Target: a mean nearest-neighbour distance of 2.6410 Å for In4SbAs2P (R3m), tolerance 0.0008 Å. Variable: biaxial strain in the (0001) plane. Calculations: r2SCAN+D4 in VASP. The set of permitted settings is 0, +1, +2 and +3 %. Runs outside this set are not possible.

At 0 %, the first result is 2.6285 Å. Stretching a crystal usually moves its atoms apart. With the value too low, this points to +1 % as the next setting. Result: 2.6353 Å.

A straight line through the last two runs reaches the target at about +1.8 %. The nearest available setting is +2 %, which gives 2.6406 Å. This is within tolerance of the target, and the search ends.